**Which of the films with (11-20) faces has the wanted ionisation energy?**

Among 10 films with (11-20) faces, which one reaches an ionisation energy of 6.57 eV within 0.06 eV? The ionisation energy is calculated for a single candidate at a time, using r2SCAN in the unnamed code. We took the crystal structures as relaxed beforehand with PBEsol. For each candidate, the band gap is available from previous calculations and is listed below.

| candidate | crystal structure | film | band gap (eV) |
|---|---|---|---|
| YScInN3(11-20) | P3m1 | 10.0 Å | 1.3 |
| Ge3Sn(11-20) | P3m1 | 6.2 Å, H-capped | 2.0 |
| ScZn2Te3H(11-20) | P-6m2 | 5.8 Å | 0.9 |
| In5As3P2(11-20) | R3m | 8.5 Å | 1.4 |
| In5As3N2(11-20) | R3m | 7.9 Å | 0.6 |
| ScGaO3(11-20) | R3c | 5.2 Å | 3.5 |
| MgGaInO4(11-20) | R3m | 6.7 Å | 2.4 |
| MgCdSeS(11-20) | P3m1 | 4.2 Å | 3.3 |
| AlAgS2(11-20) | P3m1 | 5.2 Å | 1.3 |
| AlIn4Sb2P3(11-20) | R3m | 4.3 Å | 1.9 |

Among films with (11-20) faces, a larger band gap has mostly gone together with a higher ionisation energy in earlier results. This helps us decide which candidate to try. Our first choice is Ge3Sn(11-20). Its ionisation energy is 5.12 eV. Since this falls short, the next candidate should have a larger band gap. We take ScGaO3(11-20), with 3.5 eV, and get 6.85 eV. A linear estimate from the last two results places the target near a band gap of 3.3 eV. The closest remaining candidate is MgCdSeS(11-20), at 3.3 eV, which gives 6.60 eV. The value agrees with the target within the tolerance, and the search is complete after three runs.